The target is a strain normal to the plane of -2.12 % for Fe3Ni2 (P4/mmm), within 0.20 %, and the setting to be found is the biaxial strain in the (001) plane. All runs use PET-OMat-S in UPET 0.3.1. Only the settings -2, -1, +1 and +2 % can be used for the calculations.

We start at -2 %, which gives 1.74 %.
With the result too high, the choice of the next setting follows from the fact that a crystal that is stretched in a plane usually gets thinner across it. Running -1 % gives 0.95 %.
Drawing a straight line through the last two results gives about +2.9 % for the target. The closest setting that can be run is +2 %. It gives -2.06 %.
The value falls within the tolerance of the target, which completes the search in three runs.